# Density of MnFe2Ni5Pt4 (P4mm) as a function of strain along [001] under uniaxial stress

The question is which strain along [001] under uniaxial stress brings the density of MnFe2Ni5Pt4 (P4mm) to 13.489 g/cm³, within 0.010 g/cm³. It is answered with PET-OMat-S in UPET. Values are available at -3, -1.5, 0, +1.5 and +3 %. Other settings have no entries.

Run 1 is at 0 %. The result is 13.437 g/cm³. The value so far is too low. Since stretching a crystal usually lowers its density, the next run uses −1.5 %. It gives 13.494 g/cm³. This is close enough to 13.489 g/cm³. The search is complete. For exactly 13.489 g/cm³, interpolation between the runs gives about −1.37 %.